The target was a volume per atom of 35.62 Å³ for TiPbSb2 (R3m), within 0.01 Å³, reached by varying the strain along [0001] under uniaxial stress. The calculations used vdW-DF-cx in SIESTA. Runs were possible only at -3.6, -2.4, -1.2 and 0 %.

The search started at 0 %, which gave 35.78 Å³. The last value came out too high. As stretching a crystal usually gives it more volume, the appropriate side was clear, and −1.2 % produced 35.72 Å³. A linear estimate from the last two runs put the target near −3.2 %. The run at −3.6 %, the closest setting available, gave 35.49 Å³. A straight line through the last two runs reached the target at about −2.2 %. The nearest available setting, −2.4 %, gave 35.62 Å³. The tolerance was met at this point, and the search for 35.62 Å³ was complete.